Screening crystals that contain titanium for a target formation energy

Which of 11 crystals that contain titanium has a formation energy of -1.31 eV/atom, within 0.06 eV/atom? The formation energy is calculated with PET-OMAD-S in UPET, one candidate at a time.

Earlier calculations give the following mean nearest-neighbour distances for the candidates.

| candidate | mean nearest-neighbour distance (Å) |
|---|---|
| Ti3AlC (Pm-3m) | 2.24 |
| Ti2TaVSi4 (Pmmm) | 2.53 |
| TiNb5N6 (Cmmm) | 2.14 |
| Ti2N (I4_1/amd) | 2.03 |
| HfTiMo2Si8 (Pm) | 2.50 |
| ZrTi2VSi2Ge2 (Pmm2) | 2.56 |
| TiAlMo2 (P4/mmm) | 2.64 |
| TiN (P6_3/mmc) | 2.12 |
| TiTa (CsCl type) | 2.80 |
| Ti2VC3 (Immm) | 2.10 |
| TiGaAu2 (Heusler) | 2.76 |

Guide for the choice: in earlier results for crystals that contain titanium, the formation energy was mostly higher where the mean nearest-neighbour distance was larger.

We start with ZrTi2VSi2Ge2 and obtain -0.49 eV/atom. The value exceeds the target, so the next candidate has a smaller mean nearest-neighbour distance. TiN, at 2.12 Å, gives -1.68 eV/atom. Linear estimate: mean nearest-neighbour distance ≈ 2.26 Å. Closest remaining candidate: Ti3AlC, at 2.24 Å. Result: -0.64 eV/atom. A straight line through the last two results gives a target mean nearest-neighbour distance of about 2.16 Å. TiNb5N6, at 2.14 Å, is the closest one left and yields -1.32 eV/atom. It meets the target -1.31 eV/atom, and the search ends with this crystal.